Using optB88-vdW in SIESTA, candidates from 9 point defects in crystals that contain tin are calculated one after the other until one has a change in volume per atom within 0.20 % of 13.73 %. Distances to the site's neighbours for each candidate, from earlier calculations:

```
candidate  crystal structure                                           defect  mean distance to neighbours (Å)
TiSnSe4                 P3m1                       Sb-doped, cell of 24 atoms                             2.89
CuAg2Sn               P2_1/m  25% Pb, −1.2% biaxial strain in the (001) plane                             3.21
Sn2Se3S               P2_1/m                                         12.5% In                             2.77
IrSn2               fluorite                                         12.5% Ge                             2.71
CuAu2Sn3               P-3m1                                         16.7% Sb                             2.88
SnS2                  P6_3mc                                         12.5% Hf                             2.59
SiGe2Sn                  R3m                                          14.3% B                             2.22
SnPbO2                  Imma                                         12.5% Al                             1.86
Sn4Se3S5                P3m1                                           25% Bi                             2.89
```

Among point defects in crystals that contain tin, a larger distance to the site's neighbours has mostly gone with a larger change in volume per atom in earlier results, so the choice is made with that in mind.

The search starts with Sn2Se3S with 12.5% In, whose change in volume per atom comes out at -1.84 %. The result lies below the target, so the search moves to a larger distance to the site's neighbours. CuAg2Sn with 25% Pb, at 3.21 Å, gives 13.68 %. Close enough to 13.73 %. This crystal is the one, found after two runs.